### Finding the share of Sc replaced by Al that gives ScN (rock salt) its target density

Task for ScN (rock salt): tune the share of Sc replaced by Al until the density hits 4.408 g/cm³, within 0.010 g/cm³. All runs use PBEsol in Quantum ESPRESSO. We can run the calculations only at 0, 25, 50, 75 and 100 %.

Starting point 25 %. Result: 4.280 g/cm³.
The result lies below the target. To find out which way to go, we run at 50 % and get 4.182 g/cm³.
Wrong direction. The next run at 0 %, on the opposite side, gives 4.401 g/cm³.
That lies close enough to 4.408 g/cm³, and the search ends after three runs.